**Finding a chosen mean nearest-neighbour distance in one of the crystals that contain vanadium**

Search over 13 crystals that contain vanadium. Target mean nearest-neighbour distance: 2.0947 Å within 0.0300 Å. Each candidate is a separate LDA calculation in VASP. Known mean atomic mass of each candidate:

```
candidate  structure  mean atomic mass (u)
VCd2AsO7          Cm                 42.06
V2MoO8          Cmm2                 29.62
TaNbV2Se8       C2/m                 83.96
RbVNiO6         Imma                 32.34
TaV4C5        I4/mmm                 44.48
TaVSi2          Pmmm                 72.02
NbV2WO8         Cmmm                 42.22
VBC            P-6m2                 24.59
TaVN2         P4/mmm                 64.98
VInPb2O6        Amm2                 67.62
VN         rock salt                 32.47
HfTiVO6         P3m1                 41.48
TiVC2         P4/mmm                 30.71
```

For crystals that contain vanadium, earlier results link mean atomic mass and mean nearest-neighbour distance. A higher mean atomic mass mostly means a larger mean nearest-neighbour distance. The next candidate is chosen on that basis.

First: TaNbV2Se8. Result: 2.4494 Å. That is too high. Next comes a crystal with a lower mean atomic mass: TaVN2, at 64.98 u. It gives 2.1096 Å. This crystal fits. The search is complete after two runs.